This search addresses the biaxial strain in the (0001) plane at which MgGeN2 (R3m) attains an in-plane stress of 4.76 GPa (tolerance 0.50 GPa), using VASP at the PBEsol level. Calculations were restricted to -1.6, -0.8, +0.8 and +1.6 %.

A value of 2.56 GPa results from the initial calculation at +0.8 %. The current value was too low. Given that more stretching needs more tensile stress, a run at +1.6 % was carried out, and 4.95 GPa was found. The target of 4.76 GPa is thus met within the tolerance, and no further runs were required.